### Identification of a crystal with the required substitution energy among point defects in crystals that contain magnesium

Sought is the crystal among 12 point defects in crystals that contain magnesium with a substitution energy of 2.63 eV, within 0.20 eV. The substitution energy is calculated one candidate at a time with r2SCAN in VASP. The table below lists the distance to the site's neighbours of every candidate, as obtained in earlier calculations.

```
candidate,crystal structure,defect,mean distance to neighbours (Å)
MgCd2S3,P6_3mc,"Hg-doped, cell of 36 atoms",2.563
Sr5Mg,R32,"Zr-doped, cell of 24 atoms",3.795
LaMgNi4,F-43m,"Cd-doped, cell of 24 atoms",2.983
MgO,rock salt,"Cu-doped, cell of 32 atoms",2.125
LaMg2,cubic Laves,"Ag-doped, cell of 24 atoms",3.007
BaMg2Bi2,P-3m1,"As-doped, cell of 30 atoms",2.757
MgZnO2,Pm,"Sn-doped, cell of 24 atoms",2.249
Mg2Hf3O8,P6_3mc,"Cu-doped, cell of 26 atoms",2.038
Mg2Zn4Se3S3,P3m1,"Al-doped, cell of 36 atoms",2.346
Mg8SiGe3,Pm-3m,"Bi-doped, cell of 24 atoms",2.941
MgZnSe2,P3m1,"P-doped, cell of 36 atoms",2.386
MgZn2O3,P3m1,"Cu-doped, cell of 24 atoms",1.987
```

For point defects in crystals that contain magnesium, earlier calculations indicate that the substitution energy is mostly lower where the distance to the site's neighbours is larger. Candidates are selected with this in mind. For Sn-doped MgZnO2, the first candidate, the substitution energy comes out as 4.64 eV. Since the value is too high, As-doped BaMg2Bi2 is calculated next for its larger distance to the site's neighbours of 2.757 Å. The result is -0.68 eV. From a straight line through the two latest results, a distance to the site's neighbours of about 2.441 Å is expected. Of the remaining crystals, P-doped MgZnSe2 (2.386 Å) is nearest, giving 2.61 eV. The search among the crystals ends here, since this one fulfils the condition.